Among 15 crystals that contain niobium, one with a shear modulus of 133.0 GPa within 6.0 GPa is sought. Candidates are calculated one after another using PBEsol in the unnamed code.

The volume per atom of every candidate is known from earlier calculations and is given in the following table.

| candidate | volume per atom (Å³) |
|---|---|
| TaNbCN (Pmm2) | 10.946 |
| Nb6AlSiC4 (P-6m2) | 12.966 |
| Nb2RuC (P6_3/mmc) | 13.540 |
| HfTi2NbN4 (P4/mmm) | 10.233 |
| TaNb3N4 (P-6m2) | 10.438 |
| Nb2CoNi2Si4 (P3m1) | 14.327 |
| NbAs (NiAs type) | 17.317 |
| Ta3Nb (Fm-3m) | 17.624 |
| LaNbS4 (C2/c) | 22.631 |
| Nb3Cu (Cmmm) | 16.058 |
| NbVCO (P3m1) | 9.860 |
| Ba3ZrNb2O9 (P-3m1) | 13.862 |
| NbNiWMo (F-43m) | 14.819 |
| TaNbS8 (P422) | 18.189 |
| ZrNbC2 (P4/nmm) | 11.823 |

Among crystals that contain niobium, a larger volume per atom has in earlier results mostly gone together with a lower shear modulus, and the selection follows this relation.

Calculated first, Nb3Cu has a shear modulus of 50.3 GPa. As the result falls short of the target, the next candidate has a smaller volume per atom. This is ZrNbC2, at 11.823 Å³, which gives 196.9 GPa. By a linear estimate, the target corresponds to a volume per atom of about 13.669 Å³. Nb2RuC, whose volume per atom of 13.540 Å³ is nearest among the remaining candidates, yields 86.2 GPa. Following a straight line through the two most recent results leads to a volume per atom near 12.814 Å³. The next candidate is therefore Nb6AlSiC4, at 12.966 Å³, giving 137.0 GPa. This meets the target: Nb6AlSiC4 gives 137.0 GPa. The search took four runs.